Which of 10 crystals that contain bromine has a band gap of 3.5 eV, within 0.2 eV? To answer this, AM05 calculations are run in VASP on one candidate after another.

The following table collects the formation energy of every candidate, taken from earlier calculations.

```
candidate     structure  formation energy (eV/atom)
SrPbPBr            Pmm2                      -0.758
KCdI2Br          P4/mmm                      -1.004
NaBr          NiAs type                      -1.532
NaBr          rock salt                      -1.586
KBaI2Br          P4/mmm                      -1.732
Cs4Sn4Br5Cl7         Pm                      -1.329
NaBr          CsCl type                      -1.445
NaBr           P6_3/mmc                      -1.560
CsSnBr3            Pnma                      -1.253
CaPbPBr            Pmm2                      -0.750
```

Earlier results suggest a useful rule for crystals that contain bromine: where the formation energy is higher, the band gap is mostly smaller. The search followed this rule in choosing candidates. The search begins with NaBr (CsCl type), for which the calculation gives 3.0 eV. Since the result lies below the target, the next candidate should have a lower formation energy. This is NaBr (P6_3/mmc), with -1.560 eV/atom, and its calculation gives 4.1 eV. The last two results define a straight line that reaches the target at a formation energy of about -1.497 eV/atom. Of the candidates not yet calculated, NaBr (NiAs type) (-1.532 eV/atom) is closest, and its result is 3.6 eV. This crystal therefore meets the target of 3.5 eV, and no further candidates need to be examined.